Target: an effective electron mass of 0.62 mₑ, within 0.02 mₑ, among 11 crystals of four elements. Each candidate is calculated separately with LDA in SIESTA.

Table: band gap of the candidates, from earlier calculations.

| candidate | band gap (eV) |
|---|---|
| LiGeBO4 (I-4) | 4.609 |
| TaSn2SbO6 (Pmm2) | 0.800 |
| YAl2GaN4 (Cm) | 2.315 |
| Zn2SiSnO6 (R3) | 2.194 |
| Zn5Te2SeS2 (R3m) | 0.347 |
| Al3In3As5P (P3m1) | 0.661 |
| KGaGeO4 (P6_3) | 3.114 |
| ZnCd3Te2S2 (Cmm2) | 0.575 |
| ScTaSn2O6 (Pmm2) | 1.600 |
| ScAlInN3 (P3m1) | 1.583 |
| AlGa6InO12 (P1) | 2.213 |

Among crystals of four elements, a larger band gap mostly goes with a larger effective electron mass, according to earlier results. The choice of the next candidate follows this trend. The first candidate is Zn2SiSnO6. Its effective electron mass comes out as 0.26 mₑ. Too low. Moving to a larger band gap, LiGeBO4 (4.609 eV) is calculated next and gives 0.63 mₑ. This meets the target within the tolerance, and the search among the crystals ends here.